Search among 12 crystals that contain titanium for a Debye temperature of 897.3 K within 30.0 K, calculating one candidate at a time with PET-OMat-S in UPET 0.3.1. Mean atomic mass is known for all candidates and listed here:

| candidate | mean atomic mass (u) |
|---|---|
| TiV2WO8 (C2/m) | 38.5 |
| Ti2VCN2 (P3m1) | 31.1 |
| TiTaAg2 (P4/mmm) | 111.1 |
| Hf5TiN6 (P2/m) | 85.4 |
| TiTa8NbMo2 (P-1) | 148.4 |
| ZrTiPdSi3 (Amm2) | 55.0 |
| Hf2TiVN4 (I4/mmm) | 64.0 |
| TiPdSi (half-Heusler) | 60.8 |
| ZrTiNbN3 (I4mm) | 45.7 |
| Ti2CuMo (Heusler) | 63.8 |
| TiSnO4 (Cmmm) | 38.4 |
| ScTiB4 (Immm) | 22.7 |

For crystals that contain titanium, earlier results link a higher mean atomic mass mostly to a lower Debye temperature, which guides the next choice.

First candidate: ScTiB4, Debye temperature 1158.2 K. This is too high, so a crystal with a higher mean atomic mass is taken next: TiPdSi, whose mean atomic mass is 60.8 u. It gives 415.1 K. By a straight line through the last two points, the target lies near 36.1 u in mean atomic mass. TiSnO4 (38.4 u) is nearest and gives 602.1 K. The value lies below the target, and a candidate with a lower mean atomic mass is taken: Ti2VCN2 (31.1 u), which gives 836.2 K. The search stops here. Judging by the results so far and the rule that guided the search, the wanted crystal has a mean atomic mass between 22.7 u and 31.1 u. None of the candidates not yet tried is in that range. The closest so far is Ti2VCN2, with 836.2 K.